Finding a target formation energy within crystals of space group Pmm2 that contain nitrogen

One candidate at a time, PBEsol calculations in VASP give the formation energy of 9 crystals of space group Pmm2 that contain nitrogen until one reaches -0.567 eV/atom, within 0.060 eV/atom.

The volume per atom of every candidate is known from earlier calculations and listed below.

| candidate | volume per atom (Å³) |
|---|---|
| Hf3Nb5N8 | 10.74 |
| In4PN3 | 17.58 |
| AlBAsN | 12.12 |
| MgGa2GeN4 | 11.63 |
| In4SbAsN2 | 22.27 |
| Zr2HfVN4 | 11.00 |
| ZrHfCr2N4 | 9.96 |
| TaNbV2N4 | 9.59 |
| TaWN2 | 10.36 |

For crystals of space group Pmm2 that contain nitrogen, a larger volume per atom has mostly come with a higher formation energy in earlier results, and the choice uses this.

Starting with ZrHfCr2N4 gives -0.987 eV/atom. To bring the value up, the next candidate has a larger volume per atom: AlBAsN (12.12 Å³). It returns -0.298 eV/atom. Joining the last two results by a straight line points to a volume per atom of roughly 11.28 Å³. Zr2HfVN4 lies nearest with 11.00 Å³ and yields -1.722 eV/atom. Linear estimate from the last two results: a volume per atom near 11.91 Å³. Of the remaining candidates, MgGa2GeN4, at 11.63 Å³, comes nearest. Result: -0.592 eV/atom. The search ends here, after four runs. This crystal is the one sought.